The density of CdSnS2 (P4mm) is to be brought to 5.18 g/cm³, within 0.02 g/cm³, by adjusting the pressure. All runs use rev-vdW-DF2 in VASP 6.6.1. Only the settings 0, 0.5, 1 and 2 GPa are accessible to the calculations.

A first calculation is made at 0 GPa, with the result 5.03 g/cm³.
At this stage the result is too low. It is known that pressure raises the density. The search therefore moves to 1 GPa, where the value is 5.24 g/cm³.
A straight line through the last two runs reaches the target at about 0.71 GPa. The nearest available setting, 0.5 GPa, gives 5.13 g/cm³.
The search ends without a suitable setting. Settings 0.5 GPa and 1 GPa are adjacent and bracket the target of 5.18 g/cm³, but both results fall outside the tolerance. Of the two, 0.5 GPa comes closest, at 5.13 g/cm³. A straight line between them would meet the target near 0.73 GPa.